## Matching a wanted Debye temperature within crystals of four elements

This search looks among 9 crystals of four elements for one whose Debye temperature equals 132 K, within 8 K. Candidates are calculated one after the other with PET-OMat-S in UPET.

Before the search begins, the volume per atom of each candidate is taken from earlier calculations and listed in the table that follows.

```
candidate            volume per atom (Å³)
Cd3Ge3B2C2 (P-6m2)                   16.0
ZnHg2Te2S (P3m1)                     31.2
MgZnCd2Se4 (Pm)                      27.5
Ti2NbCN2 (I4mm)                      10.4
Al3Co4SiGe4 (I-42m)                  14.8
HfCoPtSi2 (Cmme)                     14.6
CaMgCo4S8 (F-43m)                    17.7
WMoN3F3 (Cm)                         16.1
ZnCdHgSe3 (C222)                     28.0
```

The choice of candidates is guided by earlier results for crystals of four elements: there, a larger volume per atom mostly comes with a lower Debye temperature. The search begins with WMoN3F3, which gives 393 K. To bring the value down, the next candidate should have a larger volume per atom. The choice is MgZnCd2Se4, at 27.5 Å³, which gives 211 K. The last result exceeds the target, so ZnHg2Te2S is calculated next, with a larger volume per atom of 31.2 Å³. It gives 137 K. This crystal is the one that was looked for, so the search ends here.